At what thickness of a film with (10-10) faces does NaLi2H3 (P-3m1) reach an electron affinity of 2.087 eV, to within 0.040 eV? Calculations with PBEsol in VASP can settle this. You can't pick an arbitrary value here. Runs are possible only at 5.3, 7.9, 10.5 and 13.1 Å.

At 7.9 Å the result is 1.398 eV. This falls short of the target. To find out which way to move, the next run is at 5.3 Å, and it comes out at 2.085 eV. That meets the target within the tolerance, and the search ends here.